### A survey of crystals that contain hydrogen for a chosen effective hole mass

The task is to find, among 10 crystals that contain hydrogen, a crystal with an effective hole mass of 0.62 mₑ, give or take 0.03 mₑ. Calculations with PBE, carried out in GPAW, are made for one candidate after another.

The band gap of every candidate is already known from earlier calculations, as the following table shows.

| candidate | structure | band gap (eV) |
|---|---|---|
| Mg2H3F | Imma | 4.4 |
| Al3GaH12 | R-3m | 2.0 |
| NaAgPdH4 | P4/nmm | 0.6 |
| BaLiPdH3 | P6_3/mmc | 1.3 |
| Ca5As3H | P6_3/mcm | 0.5 |
| KNaH2Se2 | Pm | 2.3 |
| MgH2 | rutile | 3.7 |
| BaTiH2Se2 | Pmm2 | 0.7 |
| AlTlH4 | C2/c | 1.1 |
| Ba4H3Cl4F | I-42m | 3.8 |

Earlier results for crystals that contain hydrogen show that those with a larger band gap mostly have a larger effective hole mass as well. This trend guides the choice of which candidate to try next.

1. For the first candidate, BaTiH2Se2, the effective hole mass is found to be 0.37 mₑ.
2. Because the last value is too low, the next candidate should have a larger band gap. BaLiPdH3, at 1.3 eV, is chosen and yields 0.48 mₑ.
3. Drawing a straight line through the two latest results, we expect the target near a band gap of 2.1 eV. The closest remaining candidate is Al3GaH12 (2.0 eV), which yields 0.62 mₑ.

This is within the tolerance around the target of 0.62 mₑ, so the crystal sought has been found.